# Crystals of space group R-3m screened by minimum direct gap

Among 14 crystals of space group R-3m, one is sought whose minimum direct gap lies within 0.1 eV of 3.3 eV. Each candidate is calculated in turn with r2SCAN in VASP.

The table below lists the formation energy of each candidate, taken from earlier calculations.

| candidate | formation energy (eV/atom) |
|---|---|
| RbYS2 | −2.1776 |
| NaTlS2 | −0.6900 |
| AlAuO2 | −2.1344 |
| Sr3As2O8 | −2.5489 |
| LiAuCl2 | −0.9348 |
| Ga4Cl7 | −1.0650 |
| NaAsF4 | −2.3157 |
| CaZn3O4 | −1.9294 |
| NaN3 | −0.1808 |
| CaAs2C | 0.1025 |
| B6O | −0.7622 |
| ScAgO2 | −2.5304 |
| Sc2GaIn2N5 | −0.8680 |
| Al4InN5 | −1.0941 |

Within crystals of space group R-3m, the formation energy and the minimum direct gap have so far tended to move in opposite directions, those with a higher formation energy mostly having a smaller minimum direct gap. This informs the selection. Candidate 1: NaAsF4. Result: 4.3 eV. Since the value lies above the target, AlAuO2 is chosen for its higher formation energy of −2.1344 eV/atom. Its result is 2.3 eV. The last two results, taken on a straight line, point to a formation energy of about −2.2250 eV/atom. The next candidate is therefore RbYS2 (−2.1776 eV/atom), giving 3.4 eV. The crystal sought has thus been found, and the search is complete.